The task was to set the strain along [100] under uniaxial stress so that SrTiO3 (Amm2) had a volume per atom of 11.81 Å³, within 0.01 Å³. Calculations with PBEsol in VASP answered it. The available settings were -0.8, 0, +0.8 and +1.6 %. No others could be used.

First we tried 0 %. That gave 11.84 Å³.

We had a value that was too high. The physics was clear: stretching a crystal usually gives it more volume. So -0.8 % came next. Its result was 11.81 Å³. The target was 11.81 Å³, and this result fell within the tolerance. The search ended.